**Locating the biaxial strain in the (001) plane at which ZrTi2CrC4 (C2/m) reached the desired maximum atomic spin moment**

We sought the biaxial strain in the (001) plane at which ZrTi2CrC4 (C2/m) had a maximum atomic spin moment of 1.26 μB, within 0.01 μB, and answered the question with PBEsol in VASP. Calculations could be performed at -1, -0.5, 0, +0.5 and +1 %, and at these settings alone.

Starting at +0.5 %, the calculation gave 1.31 μB. As the result lay above the target and the direction was not yet known, a second run was made at +1 %. This gave 1.36 μB. The last two runs, joined by a straight line, pointed to about 0.00 %. The next run was therefore made at 0 %, the nearest setting available, and gave 1.25 μB. This result met the target of 1.26 μB within the tolerance, which ended the search after three runs.